Finding the strain along [001] under uniaxial stress at which ZrTi3N4 (C2/m) reaches a given transverse strain

For ZrTi3N4 (C2/m), the strain along [001] under uniaxial stress is sought at which the transverse strain comes to 0.183 % within 0.040 %. The runs use PBE in Quantum ESPRESSO. Calculations are available only at the following settings: -1.5, -0.75, +0.75 and +1.5 %.

The run at -1.5 % comes first and gives 0.392 %.
The value so far is too high. Since a crystal that is stretched in one direction usually shrinks across it, the next run uses +0.75 %, which gives -0.190 %.
A straight line through the two latest runs gives about -0.69 %. Rounded to the nearest setting, -0.75 %, the run yields 0.191 %.
The value falls inside the tolerance around the target, 0.183 %, and the search ends.